Screening sheets that contain bismuth by electron affinity

The task was to find, among 13 sheets that contain bismuth, one whose electron affinity was 4.80 eV within 0.06 eV. Candidates were calculated one at a time with HSE06@PBE in GPAW. Before these calculations, the crystal structures were relaxed with PBEsol.

The table below lists the band gap of each candidate from earlier calculations.

\begin{tabular}{lr}
\hline
candidate & band gap (eV) \\
\hline
BiClO & 3.788 \\
SrBi2Te4 & 1.752 \\
SrBiO2F & 2.122 \\
Bi4Sb2Te9 & 1.207 \\
CdBiClO2 & 4.312 \\
BiPS3 & 1.448 \\
BiSb3Se2S4 & 1.259 \\
Bi3SbSe6 & 1.226 \\
BiSb3TeSe5 & 1.016 \\
Bi4Te3S3 & 0.842 \\
BiSb3Te4S2 & 1.145 \\
BiAsS3 & 1.983 \\
BiSbTeS2 & 1.726 \\
\hline
\end{tabular}

We relied on a trend seen earlier for sheets that contain bismuth, where those with a larger band gap mostly had a smaller electron affinity. We started with SrBi2Te4, which gave 4.12 eV. The value fell short of the target, so we moved to a smaller band gap and took Bi4Te3S3 (0.842 eV), which gave 4.82 eV. This was the crystal being looked for, and the search ended there.